For 11 crystals that contain barium, the Young's modulus is computed candidate by candidate with PET-OMat-S in UPET 0.3.1 until one reaches 224.3 GPa within 7.0 GPa. Earlier calculations give the mean nearest-neighbour distance of each candidate:

```json
[
  {"candidate": "BaHfTe3", "structure": "Pnma", "mean nearest-neighbour distance (Å)": 3.002},
  {"candidate": "Ba2Mg3Hf2Co2", "structure": "P2/m", "mean nearest-neighbour distance (Å)": 2.823},
  {"candidate": "Ba2LaNbO6", "structure": "Fm-3m", "mean nearest-neighbour distance (Å)": 2.276},
  {"candidate": "BaClF", "structure": "P4/nmm", "mean nearest-neighbour distance (Å)": 2.877},
  {"candidate": "Ba2Ca5", "structure": "C2/m", "mean nearest-neighbour distance (Å)": 3.916},
  {"candidate": "BaSrIn4Bi4", "structure": "P-3m1", "mean nearest-neighbour distance (Å)": 3.062},
  {"candidate": "Ba2SbAsS6", "structure": "Fm-3m", "mean nearest-neighbour distance (Å)": 2.680},
  {"candidate": "Ba2TiNbO6", "structure": "P4/mmm", "mean nearest-neighbour distance (Å)": 2.201},
  {"candidate": "BaCa7Zn4S12", "structure": "Pm", "mean nearest-neighbour distance (Å)": 2.525},
  {"candidate": "BaPbO3", "structure": "cubic perovskite", "mean nearest-neighbour distance (Å)": 2.356},
  {"candidate": "BaS", "structure": "rock salt", "mean nearest-neighbour distance (Å)": 3.229}
]
```

Among crystals that contain barium, previous calculations indicate that those with a larger mean nearest-neighbour distance mostly have a lower Young's modulus, which is used to select the next candidate.

Initial candidate: Ba2SbAsS6, with 82.2 GPa.

The value falls short of the target. Ba2TiNbO6, whose mean nearest-neighbour distance is smaller at 2.201 Å, is calculated next. It gives 239.1 GPa.

Assuming a straight line through the last two results, the target lies at a mean nearest-neighbour distance of about 2.246 Å. Ba2LaNbO6 (2.276 Å) is closest and yields 116.8 GPa.

Over three runs, the search yields no match. A mean nearest-neighbour distance between 2.201 Å and 2.276 Å is indicated for the sought crystal by the data obtained and by the search rule. Among the untried candidates, none lies within these bounds. Ba2TiNbO6 gives the closest result, 239.1 GPa.